Aim: a crystal among 12 crystals that contain hafnium with a minimum direct gap of 1.92 eV, within 0.10 eV. Method: PBE+D3(BJ) in VASP 6.6.1, one candidate at a time.

For each candidate the mean nearest-neighbour distance is available from earlier calculations and is listed here.

```
candidate,mean nearest-neighbour distance (Å)
HfPt2Se6 (C2/m),2.547
HfS2 (P6_3mc),2.536
Hf3SnS8 (P-3m1),2.546
Zr3HfSe6S2 (Pm),2.612
Hf2SeS3 (P-3m1),2.557
ZrHfCl4F4 (P2),2.142
ZrHfSnSe6 (P3m1),2.692
ZrHfO4 (P-3m1),2.108
HfSnS4 (P-3m1),2.558
HfTiCl8 (P2),2.317
Hf4Se5S3 (Cm),2.580
Hf2BrN2Cl (Pmm2),2.302
```

In earlier results for crystals that contain hafnium, the ones with a larger mean nearest-neighbour distance have mostly shown a smaller minimum direct gap. This guides which candidate I try next.

My first calculation is for Hf4Se5S3. It gives 0.39 eV. The value is below the target. I move to HfTiCl8, whose mean nearest-neighbour distance is smaller (2.317 Å), and obtain 2.42 eV. Too high. The next candidate has a larger mean nearest-neighbour distance: HfS2 (2.536 Å). The result is 1.88 eV. This crystal is the one I was looking for, so the search ends here.